Sought: the biaxial strain in the (001) plane at which the mean nearest-neighbour distance of Ba2CuAg3O4 (C2/m) reaches 2.0726 Å, within 0.0010 Å. This is answered by calculations with PBEsol in VASP. Only the settings -1.2, 0, +1.2 and +2.4 % can be used for runs.

The first run is made at 0 %. Result: 2.0777 Å.

The value so far is too high. Since stretching a crystal usually moves its atoms apart, -1.2 % was run next. It gave 2.0721 Å.

This is within the tolerance of the target, and the search ends.